Goal: a lattice parameter c of 7.1409 Å for InP (wurtzite), within 0.0100 Å, by adjusting the share of P replaced by Ge. All runs use PET-OMat-S in UPET 0.3.1. In this workflow I am limited to the settings 0, 5.56, 12.5 and 25 %.

The run at 5.56 % comes first and gives 6.9171 Å. This is too low. To learn which way to move, I run a second point at 12.5 %, which gives 6.9705 Å. That moved toward the target without reaching it. I continue in the same direction to 25 % and get 7.1342 Å. That is within the tolerance, so the search stops here.

All runs described so far are summarized below, listed in the order they were made.

| share replaced (%) | c (Å) |
|---|---|
| 5.56 | 6.9171 |
| 12.5 | 6.9705 |
| 25 | 7.1342 |